Which of these 14 crystals that contain ruthenium has a degree of spin polarisation near the Fermi level of 18 %, within 3 %? I calculated the degree of spin polarisation near the Fermi level with r2SCAN in VASP, one candidate at a time. Before these calculations, the structures had been relaxed with PBE. The candidates, with their known mean atomic mass:

| candidate | mean atomic mass (u) |
|---|---|
| BaRuSO2 (P4/mmm) | 60 |
| CaRuO3 (I4/mcm) | 38 |
| Co3Ru (C2/m) | 69 |
| BaSrRu2O6 (P4/mmm) | 52 |
| Sc2CoRuO6 (C2/m) | 35 |
| Sr2HfRuO6 (C2/m) | 55 |
| Al2Cu3Ru3 (R-3m) | 68 |
| La2RuBiO6 (R3) | 68 |
| Sr2RuBiO6 (P4/mmm) | 58 |
| Ru2Ge3 (I4/mmm) | 84 |
| LuRu5 (P6/mmm) | 113 |
| Fe2NiRu (P4/mmm) | 68 |
| Ba2TiRuO6 (Amm2) | 52 |
| CaRuSO2 (P4/mmm) | 41 |

For crystals that contain ruthenium, earlier results point to a pattern: a higher mean atomic mass usually comes with a lower degree of spin polarisation near the Fermi level. That is what I went by here.

First candidate: Fe2NiRu, with 49 %. Since the result is above the target, I picked Ru2Ge3, with a higher mean atomic mass of 84 u. Its result is 31 %. Too high. I moved to LuRu5, whose mean atomic mass is higher at 113 u, and got 1 %. After three runs, the search ends without a match. Going by the results so far and the rule I used to pick candidates, the crystal I am after should have a mean atomic mass between 84 u and 113 u, but none of the untried candidates falls in that range. The closest I got was Ru2Ge3, at 31 %.